# Candidates among films with (110) faces with a prescribed ionisation energy

We sought, among 13 films with (110) faces, one with an ionisation energy of 8.012 eV, within 0.200 eV. The ionisation energy was calculated for one candidate at a time, using HSE06 in the unnamed code. Each structure had been relaxed with r2SCAN before the present calculations. The band gap of each candidate, known from earlier calculations, is listed in the following table.

| candidate | crystal structure | film | band gap (eV) |
|---|---|---|---|
| HfO2(110) | P4_2/mnm | 6.9 Å | 5.586 |
| Ba2FeBiO6(110) | Fm-3m | 8.7 Å | 1.805 |
| TaCrO4(110) | I4_1md | 9.3 Å | 3.593 |
| BeSnSb2(110) | I-42d | 19.2 Å | 0.451 |
| Mg2Ge(110) | antifluorite | 13.5 Å | 0.778 |
| TiNiGe(110) | half-Heusler | 7.9 Å | 0.410 |
| LaNiBi(110) | half-Heusler | 7.0 Å | 0.267 |
| LuVO4(110) | I4_1/amd | 5.0 Å | 4.655 |
| ZrTiO4(110) | C2/m | 11.0 Å | 4.875 |
| BiAsSe(110) | Pnma | 8.7 Å | 1.356 |
| AlN(110) | zinc blende | 9.3 Å | 3.875 |
| Li2VO2F(110) | C2/m | 7.9 Å | 1.839 |
| Hf2InPt2Sb(110) | I-42d | 4.5 Å | 0.289 |

For films with (110) faces, earlier results indicate that the ionisation energy is mostly higher where the band gap is larger. This served as a guide in the search.

The first candidate, HfO2(110), gives an ionisation energy of 8.531 eV. Next, ZrTiO4(110) was chosen for its smaller band gap of 4.875 eV, since the previous value was too high. It yields 8.067 eV. Since its value matches the target of 8.012 eV within the tolerance, this crystal is the one that was looked for.